## Searching crystals of space group P-31m for a target density of states near the Fermi level

Here 12 crystals of space group P-31m are searched for a density of states near the Fermi level of 1.11 states/eV per atom, within 0.04 states/eV per atom, with one candidate at a time calculated by PBEsol in FLEUR. The crystal structures had been relaxed with r2SCAN before these calculations.

For every candidate the mean atomic mass is already known, as listed below.

| candidate | mean atomic mass (u) |
|---|---|
| Ta2C | 125 |
| SrPt2O6 | 64 |
| Mo2C | 68 |
| SrBi2S6 | 78 |
| Ta2N | 125 |
| SrBi2Se6 | 109 |
| MgW2O6 | 54 |
| Sc6O | 41 |
| Y6O | 78 |
| SrPd2O6 | 44 |
| W2C | 127 |
| Nb2C | 66 |

The choice is guided by earlier results for crystals of space group P-31m: in these, a higher mean atomic mass mostly comes with a lower density of states near the Fermi level.

1. To begin with, Ta2C is calculated and yields 0.36 states/eV per atom.
2. The value falls short, so the choice falls on a lower mean atomic mass: Mo2C (68 u) yields 0.65 states/eV per atom.
3. Next, because the value is too low, comes Sc6O, whose mean atomic mass of 41 u is lower. Its result is 1.54 states/eV per atom.
4. Taking a straight line through the last two results, a mean atomic mass of about 54 u should meet the target. This makes MgW2O6, at 54 u, the next choice, and it gives 0.71 states/eV per atom.
5. By a linear estimate from the last two results, the target corresponds to a mean atomic mass of about 48 u. The closest remaining candidate, SrPd2O6 at 44 u, gives 1.11 states/eV per atom.

Since this is within the tolerance of the target value, this crystal is the one that was looked for, found after five runs.